**Biaxial strain in the (001) plane required for a given mean nearest-neighbour distance of Fe14CoNi (Cmmm)**

Calculations with EAM in LAMMPS are used to find the biaxial strain in the (001) plane that brings the mean nearest-neighbour distance of Fe14CoNi (Cmmm) to 2.450 Å within 0.002 Å. Calculations are available only at the following settings: -1.5, -1, -0.5 and 0 %.

At 0 %, the initial run gives 2.474 Å.

With the result too high, the next setting is chosen on the side indicated by physics: stretching a crystal usually moves its atoms apart. The run at -1 % returns 2.450 Å. The result is close enough to the target, and the search stops after two runs.